The share of N replaced by P that brings the density of AlN (rock salt) to 2.95 g/cm³ ± 0.05 g/cm³ is sought, using vdW-DF3-opt2 in Quantum ESPRESSO 7.5. Permitted settings for the runs are 0, 25, 50, 75 and 100 %. Intermediate values are not available.

A first calculation at 50 % yields 3.26 g/cm³. Above target, direction unknown. Next run at 0 %: 4.06 g/cm³. A straight line through the last two runs reaches the target near 69 %. The nearest available setting, 75 %, gives 3.08 g/cm³. The step moved toward the target but fell short, so 100 % is next: 2.96 g/cm³. That meets the target within the tolerance. The search stops here after four runs.